The aim is the biaxial strain in the (100) plane that brings the maximum atomic spin moment of BaCaMn2Bi4 (P4mm) to 3.82 μB within 0.01 μB. The calculations use PBE in SIESTA. Structural relaxation had been carried out with PBEsol before the present calculations. Calculations are available only at -2, -1, 0, +1 and +2 %.

At +2 %, the first calculation yields 3.88 μB.

The first run sat at the edge of the available settings and exceeded the target. The search therefore moved inward to 0 %, where the result was 3.82 μB.

With this, the search for 3.82 μB is complete after two runs.